The question considered is which biaxial strain in the (001) plane brings the minimum direct gap of HfO2 (I4_1/amd) to 6.70 eV, with a tolerance of 0.01 eV. It is answered by HSE06@PBE calculations in GPAW. The geometries used here were obtained from an earlier relaxation with PBEsol. The search is restricted to the computed settings, namely -1, -0.5, 0, +0.5 and +1 %.

The run at -0.5 %, the first of the series, gives 6.63 eV. As the result falls short of the target and its dependence is not yet known, a further run is made at 0 %. It gives 6.57 eV. A linear estimate from the last two results places the target near -1.08 %. The closest setting, -1 %, gives 6.70 eV. With this result the target of 6.70 eV is met within the tolerance, and the search ends.